### Determination of the share of Ti replaced by Pd at which TiO2 (I4_1/amd) attains a specified maximum gap near the Fermi level

A value of the share of Ti replaced by Pd is sought for which TiO2 (I4_1/amd) has a maximum gap near the Fermi level of 1.97 eV, within 0.01 eV. The maximum gap near the Fermi level is calculated with r2SCAN+rVV10+SOC using the unnamed plane-wave code. No settings other than 0, 5.56, 10 and 25 % are available for runs.

At 0 %, a value of 2.51 eV is obtained. The first run was made at an extreme of the available settings, and the value obtained was too high. Only the settings on one side therefore remain, and 10 % is taken next. It gives 1.95 eV. Between 0 % and 10 % the target must be crossed, so 5.56 % is taken next, with the result 1.97 eV. The tolerance is met, and no further runs are needed. In all, three runs were made.